The question is at which biaxial strain in the (001) plane the minimum direct gap of Sc2InN3 (Immm) reaches 2.79 eV, within 0.02 eV. Calculations with HSE06 in VASP answer it. The geometries come from an earlier relaxation with PBEsol. Runs could be performed at -2.4, -1.2, 0, +1.2 and +2.4 % and at no other settings.

A first calculation at -2.4 % gives 2.69 eV. The value from the first run, made at an extreme setting, lies below the target. With the search thus confined to one side, 0 % follows and gives 2.89 eV. A linear estimate from the last two runs puts the target near -1.2 %. The closest setting available is -1.2 %, which gives 2.80 eV. This lies within the tolerance, and the search ends after three runs.